### Adjusting the biaxial strain in the (001) plane to reach a set mean nearest-neighbour distance in Ti2TaMo3 (Cmmm)

The aim was to find the biaxial strain in the (001) plane for which Ti2TaMo3 (Cmmm) has a mean nearest-neighbour distance of 2.660 Å, to a tolerance of 0.002 Å. Calculations were carried out with PBEsol in VASP. Runs are available at -2, -1, 0, +1 and +2 % and at no other settings.

The first calculation, at 0 %, gave 2.666 Å. The result lies above the target. To establish the trend, a second point was calculated at -1 %, giving 2.676 Å.

A straight line through the last two points reaches the target at about +0.6 %. The nearest available setting is +1 %, which gave 2.656 Å. Although the target of 2.660 Å is bracketed by the results for 0 % and +1 %, two neighbouring settings, neither lies within the tolerance, so the search stops without a match. The closest result is 2.656 Å, obtained with +1 %. Interpolating linearly, the target would be reached at roughly +0.6 %.